Identifying a crystal with the required elastic constant C11 from among crystals that contain tin

Which of 8 crystals that contain tin has an elastic constant C11 of 251.82 GPa, within 3.00 GPa? Candidates are calculated one by one, using MACE-MPA-0 in MACE. Earlier calculations give the following values of mean nearest-neighbour distance for the candidates.

```
candidate            mean nearest-neighbour distance (Å)
MoSn3S8 (R-3m)                                      2.52
Ca2SnPBr3 (P4/mmm)                                  2.93
ZrNbSnO6 (P3m1)                                     2.16
LiNiSn2 (P-3m1)                                     2.65
Li2ZnSnS4 (I-4)                                     2.39
PtSn2 (fluorite)                                    2.84
Ge3Sn2C (P3m1)                                      2.31
Cs2SnPbCl6 (P4/mmm)                                 3.07
```

Earlier results for crystals that contain tin show that those with a larger mean nearest-neighbour distance mostly have a lower elastic constant C11. This guides the choice of candidates.

1. The first candidate is Ca2SnPBr3, with an elastic constant C11 of 69.12 GPa.
2. The value falls short of the target. We therefore moved to ZrNbSnO6, whose mean nearest-neighbour distance is smaller at 2.16 Å, and obtained 253.52 GPa.

That identifies the crystal sought. The search is complete after two runs.